## Which biaxial strain in the (110) plane gives TiN (rock salt) the wanted mean nearest-neighbour distance

I search for the biaxial strain in the (110) plane at which the mean nearest-neighbour distance of TiN (rock salt) comes to 2.0625 Å, accepting a deviation of 0.0020 Å. Each run is a GFN1-xTB calculation in tblite. Runs are only possible at -1.5, 0, +1.5 and +3 %.

A first run at 0 % yields 2.0935 Å. The result is too high. I know that stretching a crystal usually moves its atoms apart, so the next setting is -1.5 %. It gives 2.0621 Å. With this I have met the target of 2.0625 Å after two runs. Interpolation between the runs places exactly 2.0625 Å near -1.48 %.